For Co2CuPtO4 (P2/c), the pressure is sought that gives a mean nearest-neighbour distance of 1.9320 Å, with a tolerance of 0.0010 Å. All runs use MACE-MPA-0 in MACE. The available settings are limited to 0, 2, 4 and 6 GPa, and each run uses one of these.

The first run is made at 0 GPa and gives 1.9395 Å. At this stage the result is too high, and pressure usually brings the atoms closer together. Setting 2 GPa is therefore run next. It gives 1.9316 Å.

The result agrees with the target of 1.9320 Å to within the tolerance, so the search is complete after two runs. Interpolated between neighbouring runs, exactly 1.9320 Å falls at about 1.90 GPa.